Using PBE in Quantum ESPRESSO, we searched for the strain along [110] under uniaxial stress giving a minimum direct gap of 1.588 eV for B2TeS2 (I4_1md), to within 0.010 eV. Runs were possible only at -3.6, -2.4, -1.2 and 0 %.

The search began at 0 %, with a result of 1.806 eV. Because the first run, at an extreme setting, already gave a value that was too high, the search could only move in one direction. -1.2 % came next and gave 1.755 eV. Moving further in the same direction, we ran at -3.6 % and obtained 1.581 eV. It was within the tolerance, so the search stopped there.